This entry identifies which of 12 crystals of space group Immm has a mean nearest-neighbour distance of 2.20 Å, within 0.04 Å. It calculates the mean nearest-neighbour distance for one candidate at a time with r2SCAN in VASP.

The table below gives the known mean atomic mass for all candidates.

```
candidate   mean atomic mass (u)
ScTi2N3                    30.45
Sc2GaN3                    33.61
Sc2InB2N5                  29.64
YSc4N5                     33.88
ZrMo2N3                    54.19
Y2TaAs3O                   85.65
MgScB4                     18.75
Ba3Al2Pb2                 125.76
SiPb3O8                    64.81
GaIn3Te3Se                109.49
ZrW2N3                     83.49
Co3Ni2Si10                 38.34
```

In earlier results for crystals of space group Immm, the mean nearest-neighbour distance is mostly larger when the mean atomic mass is higher. The candidates are chosen with this in mind. The first candidate is Y2TaAs3O. Its mean nearest-neighbour distance is 2.47 Å. That is too high, so the next candidate has a lower mean atomic mass: SiPb3O8, with a mean atomic mass of 64.81 u. It gives 1.94 Å. A linear estimate from the last two results places the target near a mean atomic mass of 75.03 u. The closest candidate left is ZrW2N3, at 83.49 u, which yields 2.16 Å. This crystal is the one the search looks for, so the search stops here.